Question: which pressure brings the lattice parameter a of CaZnSn2Se4 (P4mm) to 5.12 Å, within 0.01 Å? We use rev-vdW-DF2 calculations in VASP 6.6.1 to find out. Pick the setting from this list: 0, 1, 2 and 4 GPa. Other values cannot be run.

First we calculate at 1 GPa. This gives 5.09 Å.

So far the result is too low. We use a known fact here: pressure usually shortens the lattice parameters. This points to 0 GPa, which gives 5.12 Å.

That meets the target of 5.12 Å. No more runs are needed.